Target: a bulk modulus of 208 GPa, within 2 GPa. Candidates: 10 crystals of space group Pmmm. Method: LDA in the unnamed code, one candidate per run.

Values of mean nearest-neighbour distance for each candidate, from earlier calculations, are listed below.

```
candidate	mean nearest-neighbour distance (Å)
MnAlNiRh	2.5034
BaCaTiRuO6	2.0753
MnAlNiIr	2.5303
ScAl2InN4	2.1352
NiCuPdSb	2.6273
MnInNiRh	2.6239
MnAlNiAu	2.6129
Sc2AlInN4	2.1334
ZrTi2VSi4	2.5502
Mn2FeCo	2.3708
```

Among crystals of space group Pmmm, a larger mean nearest-neighbour distance has mostly been found together with a lower bulk modulus in earlier results. This trend is used to select candidates. The search starts with MnAlNiAu, which gives 186 GPa. The result falls short of the target. The next candidate has a smaller mean nearest-neighbour distance: MnAlNiRh (2.5034 Å), which gives 208 GPa. The result matches the target, which identifies this crystal as the one sought and ends the search.